Among 12 crystals that contain molybdenum, one with a volume per atom of 9.693 Å³, within 0.300 Å³, was sought. Each candidate was calculated in turn with r2SCAN in VASP 6.6.1. For all candidates the mean atomic mass was known in advance:

```
candidate  structure  mean atomic mass (u)
TaW2MoN4        Amm2                 87.58
TaMoAs4           Cm                 96.10
Ta2MoC3        P-3m1                 82.31
W5Mo            C2/m                169.19
NbMoN         P4/nmm                 67.62
TaCrMo2N4      P-6m2                 60.11
NbMo3N4        P-6m2                 54.60
HfTi2MoC4       P2/m                 52.28
TaW2Mo          Pmmm                161.15
Ti4MoC2N3        R3m                 35.35
WMoO6           P4mm                 46.97
WMo2            Fmmm                125.25
```

For crystals that contain molybdenum, a higher mean atomic mass had mostly gone with a larger volume per atom in earlier results, and this was used to decide which candidate to try.

The search began with Ta2MoC3, which gave 10.903 Å³. This was too high, so a crystal with a lower mean atomic mass came next: NbMoN, whose mean atomic mass was 67.62 u. It gave 12.436 Å³. With NbMoN, the result moved away from the target despite its mean atomic mass. The rule of thumb did not hold here, and the search went on. Since the value exceeded the target, Ti4MoC2N3, with its lower mean atomic mass of 35.35 u, was taken next, giving 9.863 Å³. This one fell within the tolerance and was taken as the result of the search for 9.693 Å³.